Finding the biaxial strain in the (100) plane that gives Zn5Cd5Te8S2 (Cm) a chosen minimum direct gap

Our task is to find the biaxial strain in the (100) plane for which the minimum direct gap of Zn5Cd5Te8S2 (Cm) comes to 0.37 eV, allowing a deviation of 0.01 eV. The calculations are done with PBEsol in the unnamed code. Runs were not possible at arbitrary settings. We could use -1, 0, +1 and +2 % and no others.

Our first calculation is at 0 %. The result is 0.27 eV. The value is below the target. With only one point we cannot yet say in which direction to move, so we try +2 % next and get 0.37 eV. That is close enough to the target of 0.37 eV, and no further runs were needed. In total the search took two runs.